## Search over biaxial strain in the (001) plane for a target band gap of Li2TeO3 (C2/c)

It is to be determined at which biaxial strain in the (001) plane the band gap of Li2TeO3 (C2/c) is 4.59 eV, with a tolerance of 0.01 eV. HSE06@PBE calculations in GPAW are used for this. Prior to these calculations, all structures were relaxed with PBE+D3(BJ). Runs are possible at -3.6, -2.4, -1.2 and 0 % and at no other settings.

A first run was made at 0 %, giving 4.62 eV. Since the first run, at an extreme setting, gave a value that was too high, the settings on one side only are left. The next run is made with -1.2 %, giving 4.59 eV. The value is accepted, since it falls within the tolerance of the target. The search ends after two runs.